### Target effective electron mass in crystals that contain nitrogen

Which of 13 crystals that contain nitrogen has an effective electron mass of 0.499 mₑ within 0.050 mₑ? Candidates calculated in turn with TASK using VASP. Geometry from a prior relaxation with HSE06.

From earlier calculations, minimum direct gap is already available for each candidate:

| candidate | structure | minimum direct gap (eV) |
|---|---|---|
| HfGeN2O | Cc | 5.12 |
| YAlIn2N4 | Cmmm | 1.38 |
| Si3Ge3N8 | C2 | 4.52 |
| MgAlNO | Pmc2_1 | 5.17 |
| GaBN2 | R3m | 4.45 |
| ZnAlNO | Pmc2_1 | 3.79 |
| AlCdNO | Pmc2_1 | 2.67 |
| InBN2 | R3m | 1.64 |
| AlBN2 | R3m | 5.23 |
| ScAlIn2N4 | Cmmm | 2.06 |
| Hf3Si3N8 | C2 | 2.90 |
| Si3Sn3N8 | C2 | 2.66 |
| ScBN2 | R3m | 3.60 |

Earlier results for crystals that contain nitrogen show that a larger minimum direct gap mostly goes with a larger effective electron mass. This guides the choice of candidates here. Began with ZnAlNO, which gives 0.305 mₑ. This is too low, so the next candidate has a larger minimum direct gap: GaBN2, with 4.45 eV. It gives 0.414 mₑ. Linear estimate: minimum direct gap about 4.96 eV. Closest remaining candidate HfGeN2O (5.12 eV): 2.074 mₑ. Linear estimate puts the minimum direct gap at about 4.48 eV, so Si3Ge3N8 (4.52 eV) is next. It gives 0.417 mₑ. End of search, no crystal found. Bounds on minimum direct gap implied by the results and the guiding rule: 4.52 eV to 5.12 eV. No untried candidate lies inside these bounds. Closest: Si3Ge3N8 (0.417 mₑ).